### Search among point defects in crystals that contain oxygen for a given change in volume per atom

Which of the 10 point defects in crystals that contain oxygen has a change in volume per atom of 2.77 %, within 0.10 %, is found by calculating candidates in turn with SevenNet-l3i5 in SevenNet.

From earlier calculations, the distance to the site's neighbours of every candidate is known. The values are:

\begin{tabular}{lrrr}
\hline
candidate & crystal structure & defect & mean distance to neighbours (Å) \\
\hline
MgZn3O4 & Cm & F-doped, −2.4\% biaxial strain in the (11-20) plane, cell of 32 atoms & 2.15 \\
HfNb3O6 & R-3 & La-doped, cell of 40 atoms & 2.36 \\
LiMgVO4 & Cmcm & N-doped, cell of 28 atoms & 1.68 \\
Ti3NbO8 & Cmmm & 12.5\% N & 1.97 \\
SiSn3O8 & Cmmm & N-doped, cell of 24 atoms & 2.00 \\
BaBiO3 & R-3 & P-doped, cell of 30 atoms & 2.52 \\
Ba2TaFeO6 & P4/mmm & 8.33\% N & 1.93 \\
ZrO2 & Pca2\_1 & Ca-doped, cell of 24 atoms & 2.40 \\
MgZnCdO3 & P-3m1 & 25\% Ga & 2.09 \\
BaLa2PdO5 & P4/mbm & In-doped, cell of 36 atoms & 2.08 \\
\hline
\end{tabular}

The choice is guided by earlier results for point defects in crystals that contain oxygen: in these, a larger distance to the site's neighbours mostly comes with a larger change in volume per atom.

1. We start with P-doped BaBiO3. The result is 3.36 %.
2. The last result is too high, so the next candidate has a smaller distance to the site's neighbours: Ca-doped ZrO2, with 2.40 Å. It gives 2.97 %.
3. A line through the last two points meets the target at a distance to the site's neighbours of about 2.34 Å. La-doped HfNb3O6, with 2.36 Å, lies closest and yields 2.82 %.

The tolerance is met, and the search ends with this crystal.